A search is made among 9 crystals of space group I-4 for a band gap of 7.50 eV, within 0.20 eV. One candidate at a time is calculated, with G0W0@PBE in VASP. Prior to these calculations, all structures had been relaxed with PBEsol.

The mean atomic mass of each candidate is already known and is listed below.

| candidate | mean atomic mass (u) |
|---|---|
| SrMo2PbO8 | 51.23 |
| AlAsO4 | 27.65 |
| GaPO4 | 27.45 |
| LiGeBO4 | 22.05 |
| SiGeO4 | 27.45 |
| GeSnSe4 | 84.54 |
| AlNO4 | 17.50 |
| AlPO4 | 20.33 |
| ScAl2GaN4 | 28.08 |

Earlier results for crystals of space group I-4 show that those with a higher mean atomic mass mostly have a smaller band gap. This was used to guide the choice. For SiGeO4, taken first, the band gap is 7.89 eV. To bring the result down, ScAl2GaN4 is calculated next, with a higher mean atomic mass of 28.08 u. It gives 4.25 eV. To bring the result up, AlAsO4 is calculated next, with a lower mean atomic mass of 27.65 u. It gives 7.67 eV. This crystal matches the target, so the search is stopped. Total: three runs.